### Finding the biaxial strain in the (001) plane that gives Zr2InMo2Te8 (Imm2) a chosen density

Here we search for the biaxial strain in the (001) plane that gives Zr2InMo2Te8 (Imm2) a density of 6.657 g/cm³, to within 0.008 g/cm³. The calculations are done with MACE-MPA-0, using MACE. It helps to know from the start that runs are possible only at -0.5, 0, +0.5 and +1 % and at no setting in between.

The first run, at 0 %, gives 6.709 g/cm³. Let us use what we know from physics. The current value is too high, and stretching a crystal usually lowers its density. That points us toward +0.5 %, and the calculation gives 6.671 g/cm³. The last step went the right way but not far enough, so the next run is at +1 %, further on. It gives 6.633 g/cm³. The search ends without a matching setting. The target of 6.657 g/cm³ lies between the results for +0.5 % and +1 %, which are neighbouring settings, but neither result is within the tolerance. The closer of the two is +0.5 %, with 6.671 g/cm³. A straight line between the two results would reach the target at about +0.68 %.